The task is to find, among 8 crystals of the CsCl type that contain magnesium, a crystal whose Young's modulus is 57.43 GPa within 0.70 GPa. Each candidate is calculated in turn with MACE-MPA-0, using MACE.

Earlier calculations give the mean nearest-neighbour distance of each candidate:

| candidate | mean nearest-neighbour distance (Å) |
|---|---|
| LiMg | 2.9771 |
| LaMg | 3.4335 |
| MgAu | 2.8592 |
| MgAg | 2.8856 |
| MgPd | 2.7534 |
| MgSc | 3.1123 |
| GdMg | 3.3104 |
| LuMg | 3.2328 |

Earlier results hold a useful trend for crystals of the CsCl type that contain magnesium. Their Young's moduli mostly fall as their mean nearest-neighbour distances rise, so a larger mean nearest-neighbour distance points to a lower Young's modulus, and this guides the choice.

The calculation for MgPd, the first candidate, gives 90.00 GPa. Too high, so we move to a larger mean nearest-neighbour distance. For LuMg, with 3.2328 Å, the result is 60.03 GPa. Joining the last two results by a straight line gives a mean nearest-neighbour distance of about 3.2744 Å. Among those left, GdMg, at 3.3104 Å, is nearest. Its result is 60.75 GPa. Against the rule of thumb, GdMg moved the value away from the target. The mean nearest-neighbour distance alone does not decide the outcome. To bring the value down I take LaMg, whose mean nearest-neighbour distance of 3.4335 Å is larger. It yields 57.06 GPa. The match is within the tolerance, so the search over crystals is complete.